Worked exercise: using rVV10 in VASP, determine the pressure for which the minimum optical phonon frequency of CO2 (rutile) equals 133.1 cm⁻¹ to within 3.0 cm⁻¹. Runs are available at 0, 2, 4 and 6 GPa only, so the answer must be sought among these settings.

At 0 GPa the calculation gives 98.3 cm⁻¹.

With the first run made at a limit of the range and its value too low, settings on only one side are left for consideration. 2 GPa is selected next. The result is 131.3 cm⁻¹.

That result is close enough to the target of 133.1 cm⁻¹, and the search ends after two runs.